At what biaxial strain in the (001) plane does the maximum zone-centre phonon frequency without LO shift of SiGeO4 (Cmmm) come to 815 cm⁻¹, within 3 cm⁻¹? Calculations with PET-OMat-S in UPET answer this. The available settings are limited to -1.5, -0.75, 0, +0.75 and +1.5 %.

Our first try is at 0 %, which gives 839 cm⁻¹. Since the value is too high and one run shows no direction, we add a run at +0.75 %. It comes out at 826 cm⁻¹. A straight line through the last two runs reaches the target at about +1.38 %. The nearest setting available is +1.5 %, which gives 813 cm⁻¹. That is within the tolerance, so the search ends here.